Matching a target band gap within crystals that contain titanium

Search among 13 crystals that contain titanium for a band gap of 1.655 eV within 0.070 eV, calculating one candidate at a time with GLLB-SC in GPAW. The input structures are PBE+D3(BJ) relaxed structures. Known mean atomic mass of the candidates:

| candidate | structure | mean atomic mass (u) |
|---|---|---|
| ZrTiI2N2 | Pmm2 | 70.15 |
| HfTiN2Cl2 | P2_1/m | 54.21 |
| TiSn2SeS5 | P3m1 | 58.28 |
| TiSnSe2S2 | P3m1 | 64.77 |
| Hf2TiS6 | C2/m | 66.36 |
| Hf2TiSe3S3 | P3m1 | 81.99 |
| TiSn4S10 | P-3m1 | 56.22 |
| TiBrN | Pmmn | 47.26 |
| Hf3TiS8 | P-3m1 | 69.98 |
| TiCl4 | P2/c | 37.93 |
| Ti2CO2 | I-4m2 | 27.95 |
| Ti2BrN2F | Pmm2 | 37.11 |
| ZrHf2TiS8 | P2/m | 62.71 |

Among crystals that contain titanium, a higher mean atomic mass has mostly gone with a smaller band gap in earlier results. The choice follows this.

First candidate: TiSn4S10, band gap 1.120 eV. That is too low, so the next candidate has a lower mean atomic mass: TiBrN, with 47.26 u. It gives 1.631 eV. That meets the target. The search ends with this crystal after two runs.